At which thickness of a film with (11-20) faces does the band gap of MgZnSeS (P3m1) hit 2.69 eV, within 0.02 eV? We find out by running revPBE+D3(BJ) calculations in VASP 6.6.1. We did not relax the structures in this step. That had already been done with PBE. We can run the calculations at 6, 8.1, 10.1 and 12.1 Å and at no other settings.

First up is 10.1 Å, giving 2.56 eV. Too low so far. One run is not enough to know which way to go, so a second one at 6 Å follows, giving 2.78 eV. The target lies between the results at 6 Å and 10.1 Å, so the next run is at 8.1 Å, in between. It gives 2.70 eV. The search ends here, since this is within the tolerance. Total: three runs.